Using PBEsol in Quantum ESPRESSO 7.5, I looked for the strain along [001] under uniaxial stress that brings the uniaxial stress of BaSrTi2O6 (P4/mmm) to 1.191 GPa, to within 0.300 GPa. I should say that runs are possible at -1, -0.5, +0.5 and +1 % and at nothing in between.

I started at +1 %, which gave 2.667 GPa. The value so far is too high. Since more stretching needs more tensile stress, the next setting belongs on the side that corrects this, so I tried +0.5 %, which gives 1.372 GPa. This result is close enough to 1.191 GPa, so no further runs are needed. The search took two runs in total.